### Target minimum direct gap of TiO2 (I4_1/amd): scan over thickness of a film with (001) faces

The question was at which thickness of a film with (001) faces the minimum direct gap of TiO2 (I4_1/amd) would come to 3.211 eV, with a tolerance of 0.007 eV. Calculations with HSE06 in the unnamed code were used to answer it. The geometries came from an earlier relaxation with PBEsol. Only the settings 7.2, 9.6, 11.9 and 14.3 Å were accessible to the calculations.

A first run was made at 7.2 Å. It gave 3.319 eV. The first result, obtained at the end of the available range, was too high. Only one direction was left to search, and 11.9 Å was tried next. It gave 3.208 eV. With this result inside the tolerance, the search was complete after two runs.